Target: formation energy of -0.372 eV/atom ± 0.007 eV/atom among 12 crystals that contain tellurium. Candidates are calculated one by one with r2SCAN+D4 in VASP.

Known mean nearest-neighbour distances of the candidates, from earlier calculations:

| candidate | mean nearest-neighbour distance (Å) |
|---|---|
| TeBr2 (rutile) | 2.7813 |
| Bi2Sb2Te3Se3 (C2/m) | 2.8982 |
| BaLiLaTeO6 (F-43m) | 2.1106 |
| GaSb3Te2Se4 (Cm) | 2.7284 |
| AgInTe2 (P-4m2) | 2.7805 |
| TeI2 (rutile) | 2.9869 |
| Bi4Te4SeS (P2/m) | 3.0340 |
| AgInTe2 (P4/mmm) | 2.9695 |
| AgInTe2 (I-42d) | 2.7873 |
| SiTeS (Ima2) | 2.2656 |
| Sb2TeSe2 (R-3m) | 2.8767 |
| TeCl2 (rutile) | 2.6296 |

Earlier results for crystals that contain tellurium show that those with a larger mean nearest-neighbour distance mostly have a higher formation energy. This guides the choice of the next candidate.

AgInTe2 (P4/mmm) is calculated first and gives -0.239 eV/atom.

Above target. Next is Bi2Sb2Te3Se3, with a smaller mean nearest-neighbour distance of 2.8982 Å: -0.276 eV/atom.

From the last two results on a straight line, the target lies at about 2.7132 Å in mean nearest-neighbour distance. The run on GaSb3Te2Se4 (2.7284 Å) gives -0.255 eV/atom.

GaSb3Te2Se4 does not follow the trend in mean nearest-neighbour distance and moves away from the target. Proceeding with the remaining candidates. To bring the value down, TeCl2 is chosen for its smaller mean nearest-neighbour distance (2.6296 Å). Result: -0.370 eV/atom.

This crystal meets the target within the tolerance. The search stops here.